This record asks which of 9 crystals of space group P-4m2 that contain phosphorus has a band gap of 2.011 eV, to within 0.060 eV. The band gap is calculated for one candidate at a time with LAK in VASP. The calculations use structures previously relaxed with a different method, PBE. The table below gives the known mean atomic mass for every candidate.

```
candidate   mean atomic mass (u)
InBP2                         47
AlIn5P6                       66
GaIn3As2P2                    78
Zn2HgSn3P6                    73
Ga4BiP3                       73
In2SbP                        96
Al2AsP                        40
GaInP2                        62
Hg2PbP2                      134
```

For crystals of space group P-4m2 that contain phosphorus, earlier results link a higher mean atomic mass to a smaller band gap in most cases, so candidates were chosen with this in mind.

First candidate: Zn2HgSn3P6, 0.682 eV.

With the result too low, the next choice is Al2AsP, which has a lower mean atomic mass (40 u). The calculation gives 1.997 eV.

The result lies within the tolerance, which makes this the crystal being looked for.